This section describes a search for the share of Hf replaced by Ti that brings the lattice parameter a of HfNiSn (half-Heusler) to 5.949 Å, with a tolerance of 0.009 Å. All runs use PBEsol in ABINIT 10.8.3. Runs are possible at the following settings only: 0, 25, 50, 75 and 100 %.

A first calculation at 75 % yields 5.922 Å.

Because a single run gives no indication of how the setting should be changed to raise the value, a second run is performed at 100 %. The result is 5.875 Å.

A linear estimate places the target at about 61 %. Since 50 % is the nearest setting available, the next run is made there, with a result of 5.966 Å.

No setting meets the tolerance. The target of 5.949 Å lies between the results for the neighbouring settings 50 % and 75 %, but neither result is close enough. The closest is 50 %, with 5.966 Å. A straight line between the two results reaches the target at about 60 %.